Dependence of the mean nearest-neighbour distance of TaNbO5 (Pm) on the biaxial strain in the (001) plane and search for a target value

The aim is to identify the biaxial strain in the (001) plane for which the mean nearest-neighbour distance of TaNbO5 (Pm) equals 1.952 Å to within 0.002 Å. This is addressed by calculations with VASP at the PBEsol level. The settings accessible to the calculations are restricted to 0, +1, +2 and +3 %.

Starting at 0 %, the calculation yields 1.923 Å. The last value was found to be too low. This points to the side of +1 %, because stretching a crystal usually moves its atoms apart, and a value of 1.937 Å was obtained with that setting.

Assuming a linear dependence between the last two points, the target would be reached at about +2.1 %. At +2 %, the nearest setting available, 1.946 Å is obtained. A linear estimate from the last two runs places the target at about +2.7 %. The calculation is therefore performed at +3 %, the closest available setting, and yields 1.956 Å. The results for +2 % and +3 %, two adjacent settings, lie on either side of 1.952 Å, and both lie outside the tolerance. +3 % gives the closest value, 1.956 Å. A linear estimate between the two results places the target at about +2.6 %.